**Screening crystals of space group P4_2/mnm for a target formation energy**

To find which of 8 crystals of space group P4_2/mnm has a formation energy of -3.5058 eV/atom within 0.0900 eV/atom, candidates are calculated one at a time with LDA in VASP. Below, each candidate is listed with its mean atomic mass, which is known beforehand.

```json
[
  {"candidate": "In3Ir", "mean atomic mass (u)": 134.2},
  {"candidate": "In3Rh", "mean atomic mass (u)": 111.8},
  {"candidate": "In3Co", "mean atomic mass (u)": 100.8},
  {"candidate": "MoO2", "mean atomic mass (u)": 42.6},
  {"candidate": "TiO2", "mean atomic mass (u)": 26.6},
  {"candidate": "Ga3Ru", "mean atomic mass (u)": 77.6},
  {"candidate": "In3Au", "mean atomic mass (u)": 135.4},
  {"candidate": "ZnO", "mean atomic mass (u)": 40.7}
]
```

The choice is guided by a trend seen in earlier results for crystals of space group P4_2/mnm: those with a higher mean atomic mass mostly show a higher formation energy. For the first candidate, ZnO, the result is -1.6860 eV/atom. To bring the value down, a crystal with a lower mean atomic mass is chosen: TiO2, at 26.6 u. It gives -3.4520 eV/atom. With this result the target is met, and the search among the crystals is complete.